At which thickness of a film with (10-10) faces does the minimum direct gap of CdS (wurtzite) reach 3.66 eV, within 0.03 eV? This is answered here by calculations with PBE0@PBE in GPAW 26.7.0. All structures were first relaxed with PBEsol. Only then were the listed properties calculated, with a different method. Keep in mind that runs exist only for 3.6, 7.2, 10.7 and 14.3 Å, so the answer must be one of these settings.

At 10.7 Å, the starting point, the result is 3.08 eV.

The value is below the target. One run alone does not show the direction, so we try 3.6 Å next and obtain 3.65 eV.

This meets the target within the tolerance, and the search stops after two runs.